Among 14 crystals that contain scandium, we look for one whose band gap equals 4.173 eV, within 0.200 eV, calculating one candidate after another with r2SCAN in VASP. Earlier calculations give the mean nearest-neighbour distance of each candidate, as listed below.

| candidate | structure | mean nearest-neighbour distance (Å) |
|---|---|---|
| ScHfN2 | P4/mmm | 2.248 |
| LaScP2 | P4/mmm | 2.861 |
| MgScB4 | Immm | 2.017 |
| YScAl2N4 | R-3m | 2.160 |
| ScAlGaInN4 | Pm | 1.960 |
| Sc3Al3WO12 | R3 | 1.904 |
| LaMgScO4 | Aem2 | 2.023 |
| Sc3Zn | Cu3Au type | 3.108 |
| ScTaSiGeO8 | I-4m2 | 1.747 |
| Sc2TaNbAg4 | Pmm2 | 2.904 |
| LaScB2O6 | R-3 | 1.561 |
| YScSi2O7 | C2 | 1.726 |
| NaSc2AgTe4 | P4/mmm | 2.957 |
| La2ScAlO6 | P-6m2 | 2.050 |

The search draws on earlier results for crystals that contain scandium, which show that a larger mean nearest-neighbour distance mostly comes with a smaller band gap. The search begins with YScAl2N4. Its band gap comes out at 0.963 eV. The result lies below the target. We move to a smaller mean nearest-neighbour distance and take LaScB2O6 (1.561 Å), which yields 5.300 eV. We next calculate YScSi2O7, whose mean nearest-neighbour distance of 1.726 Å lies nearest to the estimate of about 1.717 Å from a straight line through the last two results. It gives 5.286 eV. This is too high, so the next candidate has a larger mean nearest-neighbour distance: ScAlGaInN4, at 1.960 Å. It gives 2.436 eV. Joining the last two results by a straight line gives a mean nearest-neighbour distance of roughly 1.817 Å. We take ScTaSiGeO8 (1.747 Å), the nearest candidate left, and obtain 4.276 eV. With this result, the crystal matches the target, and the search finishes.